At which biaxial strain in the (10-10) plane does the volume per atom of Ti2SiC (R-3m) come to 13.304 Å³, within 0.020 Å³? This is answered with calculations using MACE-MPA-0 in MACE. The choice is limited to -0.75, 0, +0.75 and +1.5 %, because runs were possible only at these settings.

We start at 0 %, which gives 13.087 Å³. Up to this point the value was too low. It is known that stretching a crystal usually gives it more volume, so the search moved to +1.5 % and obtained 13.318 Å³. The result lies close enough to 13.304 Å³ to count as a match, and the search stopped here.